# How the strain along [010] under uniaxial stress sets the volume per atom of Zr7P4O8 (P-1)

We set out to find which strain along [010] under uniaxial stress gives Zr7P4O8 (P-1) a volume per atom of 15.83 Å³, within 0.01 Å³, by calculating with PBEsol in VASP 6.6.1. Any answer has to come from a short list, since runs are available at 0, +0.5, +1 and +1.5 % and nowhere in between.

We begin at 0 %, which yields 15.76 Å³.

Because stretching a crystal usually gives it more volume, a value that is too low points towards +0.5 %. Running that setting yields 15.79 Å³.

The linear estimate from the two latest runs is about +1.17 %. Running at +1 %, the nearest possible setting, gives 15.83 Å³.

That lies within the tolerance, and no further runs are needed.